## Setting the change in volume per atom of KLiTe2 (P6_3/mmc) by means of the pressure

I searched for the pressure at which the calculated change in volume per atom of KLiTe2 (P6_3/mmc) equals -7.42 % within 0.30 %. All runs used PET-OMAD-S in UPET. I could run the calculations only at the following settings: 0.5, 1, 1.5 and 2 GPa.

The first run, at 1 GPa, gave -5.10 %. Too high a value and no indication of direction led to a second run, at 2 GPa, which yielded -9.15 %. The last two runs, joined by a straight line, point to about 1.57 GPa. I therefore calculated at 1.5 GPa and obtained -7.22 %. The result meets the target of -7.42 % within the tolerance, which ended the search after three runs.